Which of 14 crystals of space group I4/mmm has a maximum instantaneous d-shell moment of 2.06 μB, within 0.03 μB? To answer this, candidates are calculated one after another using PBEsol+DMFT in w2dynamics 1.1.5 on the bands of Quantum ESPRESSO 7.5. Structural relaxation was carried out separately, with r2SCAN, before the present calculations were run. The calculations assume a paramagnet at 600 K.

Earlier calculations give the following values of maximum lasting d-shell moment for the candidates.

```
candidate      max. lasting moment of a d shell (μB)
ZrCo2Si2                                       0.122
PdPt3                                          0.079
VCo2Si2                                        0.744
TiCo2Si2                                       0.156
ZrNb3N4                                        0.121
Al3Ru2                                         0.023
Cu8Ru                                          0.428
HfRu2Si2                                       0.000
Ba2Fe2Se2Br2O                                  3.863
HfCo2Si2                                       0.134
Pt2Mo                                          0.346
Sr3V2O7                                        0.446
ZrTiGe                                         0.183
Al4Co2AgRu                                     0.169
```

Earlier results for crystals of space group I4/mmm show that those with a larger maximum lasting d-shell moment mostly have a larger maximum instantaneous d-shell moment, and this guides the choice of candidates.

The first candidate is Sr3V2O7, whose maximum instantaneous d-shell moment comes out at 1.57 μB. This is too low, so a crystal with a larger maximum lasting d-shell moment comes next: VCo2Si2, whose maximum lasting d-shell moment is 0.744 μB. It gives 2.08 μB. This is the crystal that was sought, and the search ends here.